The question is at which pressure the volume per atom of MgSn5O6 (Cm) reaches 14.874 Å³, within 0.200 Å³. Calculations with MACE-MPA-0+D3(BJ) in MACE 0.3.16 answer it. The calculations cover only the settings 0, 5, 10 and 20 GPa.

The first run, at 0 GPa, gives 17.905 Å³.

The result so far is too high. Since pressure lowers the volume per atom, the next setting is 10 GPa. It gives 14.955 Å³.

This is within the tolerance. The search ends here.